## Finding a given ionisation energy among films with (111) faces

The task is to find, among 9 films with (111) faces, one with an ionisation energy of 2.9 eV, within 0.2 eV. Candidates are calculated one by one with PBE in SIESTA.

The table lists the band gap of each candidate from earlier calculations.

```
candidate      crystal structure                              film  band gap (eV)
C(111)                   diamond                   4.1 Å, H-capped           3.91
Na2Li8O5(111)                  –           13 Å, Na at the surface           0.61
Ge3H(111)                      –  10 Å, H-capped, H at the surface           0.69
PbF2(111)               fluorite                             6.9 Å           4.49
Mg2Sn(111)          antifluorite                            15.7 Å           0.15
Si(111)                  diamond                  15.8 Å, H-capped           0.92
CdF2(111)               fluorite                            19.0 Å           3.00
Na2O(111)           antifluorite                            19.2 Å           1.74
CaF2(111)               fluorite                             6.2 Å           6.99
```

Among films with (111) faces, those with a larger band gap mostly have a higher ionisation energy. We use this trend to choose the next candidate.

For the first candidate, PbF2(111), the ionisation energy is 6.5 eV. The result is above the target, so we pick a crystal with a smaller band gap. This is Si(111), with 0.92 eV. It yields 4.7 eV. This is too high. The next candidate should have a smaller band gap. Mg2Sn(111), at 0.15 eV, gives 3.0 eV. This is within the tolerance. The search is complete.